Hf2CN (R-3m): matching a target lattice parameter a by adjusting the share of Hf replaced by Ti

Using Quantum ESPRESSO with PBEsol, we search for the share of Hf replaced by Ti at which Hf2CN (R-3m) has a lattice parameter a of 3.201 Å, to within 0.002 Å. Runs can be done at 0, 7.14, 12.5 and 25 %, but not at any setting in between or beyond.

A first calculation at 0 % yields 3.222 Å. Starting at one end of the range gave a value above what we want. From here the search can only go one way, so we try 7.14 %. The result is 3.209 Å. A straight line through the last two runs reaches the target at about 11.5 %. The nearest available setting is 12.5 %, which gives 3.200 Å. This lies within the tolerance, and we stop here after three runs.